For Si3GeSn4 (Pm), the share of Sn replaced by Sb is varied until the lattice parameter c reaches 7.54 Å within 0.01 Å. All runs use PBE in CP2K 2026.2. The workflow accepts 0, 6.25, 12.5 and 25 % as settings and no others.

The search starts at 12.5 %, where the result is 7.49 Å. The value is below the target, and the direction is not yet known. A second run is made at 6.25 %, giving 7.52 Å. The linear estimate from the last two runs is about 2.1 %. The run at 0 %, the closest available setting, gives 7.54 Å. The run at 0 %, with 7.54 Å, meets the target of 7.54 Å. In total the search needed three runs.